At which biaxial strain in the (001) plane does YIn2N3 (Immm) attain a mean nearest-neighbour distance of 2.3440 Å (tolerance 0.0010 Å)? This is addressed with PBE calculations performed in GPAW. Calculations are available only at the following settings: -0.8, 0, +0.8 and +1.6 %.

At 0 %, the initial calculation yields 2.3458 Å. The current value is too high. Since stretching a crystal usually moves its atoms apart, the next run uses −0.8 % and gives 2.3409 Å. No setting meets the tolerance. The target of 2.3440 Å lies between the results for −0.8 % and 0 %, which are neighbouring settings, but neither result is close enough. The closest is 0 %, at 2.3458 Å. Linear interpolation between the two places the target at about −0.29 %.